Task: find the biaxial strain in the (010) plane at which CoRuSn2 (P2_1) has a mean nearest-neighbour distance of 2.6264 Å, within 0.0010 Å. The runs use PBE in Quantum ESPRESSO. We can run the calculation at -1, -0.5, 0, +0.5 and +1 % only.

Start at 0 %. The result is 2.6387 Å. The current value is too high. Physics tells us that stretching a crystal usually moves its atoms apart. This points to -0.5 %, which gives 2.6324 Å.

A linear estimate from the last two runs gives about -0.98 %. The closest setting we can use is -1 %. The result is 2.6261 Å. This meets the target 2.6264 Å. No further runs are needed.